The aim is to find, among 11 crystals of two elements, one with an elastic constant C11 of 108.3 GPa, within 20.0 GPa. Candidates are calculated one after the other with PET-MAD-S 1.6 in UPET. Each candidate has a mean nearest-neighbour distance from earlier calculations. These are listed below.

| candidate | structure | mean nearest-neighbour distance (Å) |
|---|---|---|
| GePb3 | P-4m2 | 2.83 |
| BaO | rock salt | 2.77 |
| MgAl7 | R-3m | 2.82 |
| Ca2As | I4/mmm | 3.00 |
| In2Ge | antifluorite | 2.96 |
| TcO3 | ReO3 type | 1.87 |
| MoB2 | P6_3/mmc | 1.94 |
| InC | rock salt | 2.39 |
| NbMo3 | R-3m | 2.76 |
| Zr2Ta | P3m1 | 2.91 |
| ScAg | CsCl type | 2.96 |

Among crystals of two elements, a larger mean nearest-neighbour distance has mostly gone with a lower elastic constant C11 in earlier results. The search uses this as a guide.

First, GePb3 is calculated. Result: 57.8 GPa.

Below target, so the next candidate is NbMo3, with a smaller mean nearest-neighbour distance of 2.76 Å. It gives 275.6 GPa.

A straight line through the last two results puts the target at a mean nearest-neighbour distance of about 2.81 Å. Of the remaining candidates, MgAl7 comes nearest (2.82 Å) and gives 127.4 GPa.

With 127.4 GPa, MgAl7 meets the target. The search ends after three runs.